## Searching films that contain oxygen for a target ionisation energy

The aim is to find, among 13 films that contain oxygen, one whose ionisation energy is 7.70 eV within 0.20 eV. Candidates are done one at a time, with LDA in Quantum ESPRESSO. The crystal structures used here were relaxed beforehand with PBE. Earlier calculations give the band gap for each candidate. They are listed below.

```
candidate       crystal structure                     film  band gap (eV)
HfO2(010)                  P2_1/c                   10.4 Å          1.879
LaYO3(11-20)                 P3m1                    7.6 Å          2.892
CaTa2O6(100)             P4_2/mnm                    9.8 Å          2.877
Ga2O3(0001)                  R-3c                    4.5 Å          2.195
SiO2(001)                P4_12_12                    5.3 Å          3.281
GaPO4(100)                    I-4                   10.0 Å          3.011
Ba2SO(11-20)                 P3m1                    4.6 Å          2.094
ScAl2InO6(010)             P2_1/c                   10.3 Å          1.641
ZrO2(010)                  P2_1/c                   10.5 Å          2.107
CO2(001)                 P4_12_12                   12.7 Å          5.504
ScAlO3(100)                  C2/m                   10.6 Å          2.750
Si4SO7(010)                     –    9 Å, S at the surface          0.905
Zr5Se2O8(001)                   –  14 Å, Se at the surface          1.602
```

For films that contain oxygen, earlier results link band gap and ionisation energy. A larger band gap usually comes with a higher ionisation energy. The next candidate is chosen on this basis. The first calculation, for Ba2SO(11-20), gives 4.04 eV. The result lies below the target. Next is SiO2(001), with a larger band gap of 3.281 eV. It gives 8.22 eV. A straight line through the last two results reaches the target at a band gap near 3.133 eV. The closest candidate still left is GaPO4(100) (3.011 eV), which gives 8.71 eV. The rule of thumb fails for GaPO4(100), since the result moved away from the target. More than the band gap plays a role. The search goes on. To bring the value down, the next crystal needed a smaller band gap. I took Ga2O3(0001), with 2.195 eV, and the result was 6.57 eV. Joining the last two results with a straight line gives a target band gap of about 2.626 eV. Next is ScAlO3(100), the closest left at 2.750 eV. It gives 7.67 eV. This is the crystal that was sought. The search ends.